The task: find, among 9 crystals that contain caesium, a crystal whose minimum direct gap comes within 0.20 eV of 3.26 eV. The unnamed code computes one candidate after the other with PBEsol. Earlier work has calculated the formation energy for all candidates. The table lists them.

```
candidate            structure  formation energy (eV/atom)
Cs3NbO8                  I-42m                       -1.48
CsKAs2F12                  P-1                       -2.47
CsSnI3        cubic perovskite                       -1.11
Cs2GePbI6                Fm-3m                       -1.10
CsRbPb2Cl6              Pmn2_1                       -1.55
Cs3RbI2Br2                R-3m                       -1.79
CsZnF3        cubic perovskite                       -2.50
Cs2Sn2Br3Cl3              Pmm2                       -1.43
CsInMoS4                 F-43m                       -0.43
```

Among crystals that contain caesium, a higher formation energy mostly goes with a smaller minimum direct gap, according to earlier results. The search uses this to pick its next candidate.

For CsSnI3, the first candidate, the calculation returns 0.15 eV. The result falls short. The next candidate, CsKAs2F12, has a lower formation energy of -2.47 eV/atom and yields 5.41 eV. Drawing a straight line through the latest two points, we expect the target at a formation energy of about -1.91 eV/atom. Cs3RbI2Br2, with -1.79 eV/atom, is the nearest choice and returns 3.81 eV. A linear estimate places the target at a formation energy of about -1.56 eV/atom. The candidate nearest to that is CsRbPb2Cl6, at -1.55 eV/atom, and it gives 3.34 eV. With that, the search finds its crystal and ends.